## A search over the pressure for a target lattice parameter a of InN (wurtzite)

Calculations with MACE-MPA-0 in MACE 0.3.16 are used to find a pressure for InN (wurtzite). At that setting, the lattice parameter a should equal 3.4825 Å within 0.0070 Å. Only the settings 0, 5, 10, 15 and 20 GPa can be computed. Values between them are not available.

At 0 GPa, the starting point, the value is 3.5921 Å.

So far the result is too high. It is known that pressure usually shortens the lattice parameters. The search therefore moves to 10 GPa. The value there is 3.5109 Å.

The last two runs define a straight line. It meets the target at roughly 13.5 GPa. The closest setting available is 15 GPa, with a result of 3.4800 Å.

The result is close enough to 3.4825 Å. The search is complete after three runs.